Using PET-OMAD-S in UPET, we went through 13 crystals of three elements one candidate at a time, looking for one with an elastic constant C44 of 58 GPa, within 3 GPa. The following table collects the volume per atom for each candidate, as obtained in earlier calculations.

```
candidate	structure	volume per atom (Å³)
Ti2MoN3	I4/mmm	9.51
GaAlSb2	P-4m2	28.83
CaHgO2	R-3m	16.97
In3SbAs2	P3m1	30.31
Lu2Mg9Sc	P-3m1	23.32
AlGaSe3	R3c	20.81
Nb3CN	R3m	12.47
LiPd2Bi	Heusler	16.77
K2SeBr6	Fm-3m	30.78
SrGa2P2	P6_3/mmc	21.85
TiGaCu2	Heusler	13.10
Li2InAu	F-43m	16.65
Al10WMo	P312	15.12
```

For crystals of three elements, earlier results indicate that the elastic constant C44 is mostly lower where the volume per atom is larger. We rely on this when choosing candidates.

First in line is Lu2Mg9Sc. Its elastic constant C44 is 11 GPa. The value lies below the target, so we move to Nb3CN, whose smaller volume per atom of 12.47 Å³ should help. It gives 56 GPa. That result lies within the tolerance, which makes this crystal the one sought. The search took two runs in total.